Goal: a lattice parameter a of 4.4139 Å for Cs2CuSbF6 (P4/mmm), within 0.0030 Å, by varying the pressure. All runs use PBE+D3(BJ) in GPAW 26.7.0. Runs are possible only at 0, 2.5, 5 and 10 GPa.

Run 1 at 0 GPa: 4.4233 Å.

The value is too high, and pressure usually shortens the lattice parameters. The next setting is therefore 5 GPa, with a result of 4.3861 Å.

The target is bracketed by 0 GPa and 5 GPa. A run at 2.5 GPa, in between, gives 4.4076 Å.

Between 0 GPa and 2.5 GPa, two neighbouring settings, the result passes 4.4139 Å without either run falling within the tolerance. The best available setting is 2.5 GPa, with 4.4076 Å, and a linear estimate puts the target at about 1.5 GPa.